**The strain along [0001] under uniaxial stress at which SiO2 (P3_221) reaches a target birefringence**

Which strain along [0001] under uniaxial stress gives SiO2 (P3_221) a birefringence of 0.0160, within 0.0005? We address this with PBE calculations in VASP 6.6.1. Calculations are available only at 0, +1, +2 and +3 %.

We begin with +3 %, which gives 0.0190. At the edge of the available range, the first setting gives a value above the target. The search is thus restricted to one side. Setting +2 % is tried next and yields 0.0158. This is within the tolerance, so no further run is needed.